For Al3CuIr (P3m1), we look for the biaxial strain in the (10-10) plane giving a density of 7.25 g/cm³, accepting results within 0.02 g/cm³. The calculations use PBE in CP2K. The workflow supports runs at the following settings only: -3.6, -2.4, -1.2 and 0 %.

We start at 0 %, which gives 7.14 g/cm³. Because stretching a crystal usually lowers its density and the current value is too low, the workflow selects −1.2 % as the next setting. It returns 7.26 g/cm³. That is within the tolerance of the target value, and no further runs are needed.